# Hunting through crystals that contain cadmium for a target effective electron mass

Among 12 crystals that contain cadmium, I looked for an effective electron mass of 0.204 mₑ to within 0.020 mₑ, calculating one candidate at a time with LDA in VASP. I started from earlier calculations, which provide the minimum direct gap of every candidate, as listed below.

```
candidate,structure,minimum direct gap (eV)
Cd6Te3SeS2,Cm,0.393
BeCdSeS,P3m1,1.817
MgZn2CdO4,Pm,0.712
MgZn4CdS6,R3m,1.612
Cs2CdSe2O6,R-3m,4.044
MgZn2CdO4,P3m1,0.568
MgCd4SeS4,I-4m2,1.080
In2CdTe4,I-4,0.737
Na2CdSe2O6,R-3m,3.920
MgCdPF,P-6m2,0.970
CsCdCl3,cubic perovskite,2.301
Zn3CdSe3S,R3m,1.103
```

Earlier results for crystals that contain cadmium show that those with a larger minimum direct gap mostly have a larger effective electron mass, and I used this to guide my choice.

The search opens with MgZn2CdO4 (P3m1), whose effective electron mass turns out to be 0.170 mₑ. The result is below the target, so I picked In2CdTe4, whose minimum direct gap is larger at 0.737 eV. It gives 0.077 mₑ. That step with In2CdTe4 took me further from the target, which shows that the minimum direct gap is not everything. The search goes on. Falling short of the target, I turned to a crystal with a larger minimum direct gap, MgZn4CdS6 at 1.612 eV. It gives 0.174 mₑ. By a straight line through the last two points, the target should lie at a minimum direct gap near 1.883 eV. I chose BeCdSeS (1.817 eV) and got 0.185 mₑ. That value is what I was looking for, so the search ends with this crystal.